**HfO2 (P4_2/nmc): setting the change in volume per atom by adjusting the pressure**

The aim was a change in volume per atom of -1.5 % for HfO2 (P4_2/nmc), within 0.2 %, by adjusting the pressure. All runs were PBE calculations in Quantum ESPRESSO 7.5. Bear in mind that the only settings available for runs are 2.5, 5, 7.5 and 10 GPa.

I started at 10 GPa, which gave -4.9 %. The opening run took the setting at one limit of the range and fell short. Every remaining candidate therefore lay on one side, and 5 GPa came next, giving -2.7 %. Fitting a straight line to the last two runs points to about 2.3 GPa. The run at 2.5 GPa, as close to that as the settings allow, gave -1.4 %. That falls within the tolerance, so no further runs were needed.

In case it's useful, here is the full set of runs, in the order they were done.

```
pressure (GPa)  change in volume (%)
10                              -4.9
5                               -2.7
2.5                             -1.4
```